At which pressure does the density of TiRuS4 (Cmmm) reach 4.52 g/cm³, within 0.02 g/cm³? Calculations with PBEsol in VASP answer this. Runs are possible only at 0, 2.5, 5, 7.5 and 10 GPa.

The calculation at 0 GPa comes first. It gives 4.28 g/cm³.

The current value is too low. Physics tells us that pressure raises the density. This points to 5 GPa, which gives 4.45 g/cm³.

A linear estimate from the last two runs gives about 7.1 GPa. The closest setting we can use is 7.5 GPa. The result is 4.52 g/cm³.

The result is close enough to 4.52 g/cm³. The search ends after three runs.